The task is to find the pressure at which the lattice parameter a of CuPd2Sn (P4/mmm) reaches 3.9320 Å, within 0.0020 Å. Each run is a PBEsol calculation in the unnamed code. Only the settings 0, 2, 4 and 6 GPa are supported for runs.

Starting at 0 GPa, the run returns 3.9768 Å. The result is too high, and because pressure usually shortens the lattice parameters, the search moves to 4 GPa. This run gives 3.9449 Å. The last two runs define a straight line that meets the target at about 5.6 GPa. The nearest possible setting, 6 GPa, yields 3.9306 Å. The result matches the target 3.9320 Å within the tolerance, so no further runs are needed.